For ZnSnAs2 (I-42d), we search for the biaxial strain in the (001) plane that gives a volume per atom of 25.028 Å³ within 0.030 Å³. The runs use r2SCAN in the unnamed plane-wave code. Calculations are available only at -1, -0.5, 0, +0.5 and +1 %.

At -0.5 %, the result is 25.156 Å³.

So far the value is too high. The next setting is -1 %, chosen because stretching a crystal usually gives it more volume. It gives 25.022 Å³. This is within the tolerance of the target, so the search stops.